Calculations with SCAN in VASP 6.6.1 are used to find, among 8 sheets that contain molybdenum, a crystal whose ionisation energy equals 6.1 eV to within 0.1 eV. Only one candidate is calculated at a time. Structural relaxation was carried out with LDA before the calculations reported here.

For each candidate, the band gap has been obtained in earlier calculations. These values are collected in the table below.

```
candidate  band gap (eV)
WMo3Se2S6          1.924
WMoSe3S            1.833
Mo2SeS3            1.933
WMoSeS3            1.906
WMoSe4             1.712
WMoTe4             1.317
W3MoSe2S6          1.937
WMoS4              1.979
```

In earlier results for sheets that contain molybdenum, the band gap and the ionisation energy mostly increase together. This relation, limited to sheets that contain molybdenum, served as a guide in the search.

For WMoSe3S, the first candidate, the ionisation energy is calculated to be 5.5 eV. As the value falls short of the target, a candidate with a larger band gap is chosen, namely WMoS4 (1.979 eV), which yields 6.0 eV. This is within the tolerance of the target, 6.1 eV, and this crystal is therefore identified as the one sought. The search ended after two runs.